## WMoSe4 (single layer): the share of Se replaced by S needed for a target band gap

Target: a band gap of 2.23 eV, within 0.01 eV, for WMoSe4 (single layer). Setting varied: share of Se replaced by S. Method: HSE06@PBE in GPAW 26.7.0. Structures come from a prior relaxation with r2SCAN. Calculations are available only at 0, 25, 50, 75 and 100 %.

At 100 %, the first run yields 2.27 eV. The opening run, at an extreme setting, gave too high a value. That leaves settings on a single side. Next is 50 %, with a result of 2.11 eV. The target sits between the runs at 50 % and 100 %. The run at 75 % in between gives 2.23 eV. This is within the tolerance, so the search ends.